## Adjusting the pressure to reach a target lattice parameter a in W (bcc)

The task is to find the pressure at which W (bcc) has a lattice parameter a of 3.147 Å, within 0.001 Å. For this, calculations are made with PBEsol in ABINIT 10.8.3. It should be kept in mind that runs are possible at 0, 3, 6 and 9 GPa and at no other settings.

At 0 GPa, the first run gives 3.157 Å. The result obtained so far is too high. This can be corrected by using the fact that pressure usually shortens the lattice parameters. On that basis 3 GPa is chosen, giving 3.148 Å. The result is close enough to the target, 3.147 Å, and no further runs are needed. In total, two runs were made.